To find which of 13 crystals of space group C2/m has a density of 4.8 g/cm³ within 0.2 g/cm³, candidates are calculated singly with r2SCAN in VASP 6.6.1. The mean atomic mass is already known for each candidate:

| candidate | mean atomic mass (u) |
|---|---|
| Cd3SiGe2N6 | 49.55 |
| Ti3NbO8 | 30.37 |
| HfMoAs2O2 | 76.05 |
| La2YAlO6 | 48.97 |
| Ti5VN6 | 31.19 |
| Cu7AgO4 | 51.39 |
| W5Te8 | 149.23 |
| CuAg | 85.71 |
| Y5Al3N8 | 39.85 |
| PtRu2 | 132.41 |
| ZrSi3O8 | 25.29 |
| HfTi2V3N6 | 42.59 |
| Hf2Ti3NbN6 | 56.46 |

Earlier data on crystals of space group C2/m show that the density is mostly higher where the mean atomic mass is higher. This holds for crystals of space group C2/m and directs the search.

A first calculation for CuAg yields 9.9 g/cm³.

This is too high, so a crystal with a lower mean atomic mass is next: ZrSi3O8, at 25.29 u. It gives 4.7 g/cm³.

This is the crystal that was looked for, and the search ends.